**Strain along [001] under uniaxial stress as a control parameter for the volume per atom of ZnCd3Se4 (P2_1)**

At which strain along [001] under uniaxial stress does ZnCd3Se4 (P2_1) reach a volume per atom of 27.27 Å³, within 0.01 Å³? We determine this by r2SCAN calculations with VASP 6.6.1. No settings other than 0, +0.5, +1 and +1.5 % can be used for a run.

At +1 %, the first calculation gives 27.30 Å³. Known from physics: stretching a crystal usually gives it more volume. With the current value too high, the search moves to 0 % and obtains 27.22 Å³. A straight line through the two latest points gives about +0.62 %. We run the nearest available setting, +0.5 %, and get 27.26 Å³. That is close enough to the target, and no further run is needed.

For reference, all runs are collected in the following table in the order they were carried out.

| strain (%) | volume per atom (Å³) |
|---|---|
| 1 | 27.30 |
| 0 | 27.22 |
| 0.5 | 27.26 |